### Which of the crystals of four elements has the minimum direct gap we want

Calculations with r2SCAN in VASP, made one candidate at a time, are used to find which of 14 crystals of four elements reaches a minimum direct gap of 4.61 eV, within 0.10 eV. For each candidate, the mean nearest-neighbour distance has already been calculated. Those values are as follows.

| candidate | structure | mean nearest-neighbour distance (Å) |
|---|---|---|
| YScAlN3 | Cm | 2.191 |
| Ag3Bi2SbS6 | P-3m1 | 2.785 |
| TiSiN2O | P2_1 | 1.710 |
| Mg2Zn3Se4S | R3m | 2.440 |
| LuScAl2O6 | P2_1/c | 1.843 |
| Li2TaNbO6 | Pmm2 | 1.884 |
| Mg3Zn2CdTe6 | Pm | 2.723 |
| NaMgBO3 | C2/c | 1.678 |
| NbVMoO8 | Cm | 1.779 |
| Cd5HgSe2S4 | P3m1 | 2.570 |
| MgZnHgTe3 | Cm | 2.705 |
| ZrHf2SiO8 | P2 | 1.908 |
| Ba2SrHf3O9 | P4/mmm | 2.236 |
| Mg4Te2SeS | C2/m | 2.758 |

For crystals of four elements, past results indicate that the mean nearest-neighbour distance and the minimum direct gap tend to move in opposite directions. A larger mean nearest-neighbour distance therefore points to a smaller minimum direct gap, which informs the next choice. For Mg4Te2SeS, the first crystal calculated, the minimum direct gap is 1.04 eV. The last result is too low. Going to a smaller mean nearest-neighbour distance means NaMgBO3, with 1.678 Å, and its result is 4.66 eV. This is the crystal being sought, so the search ends here.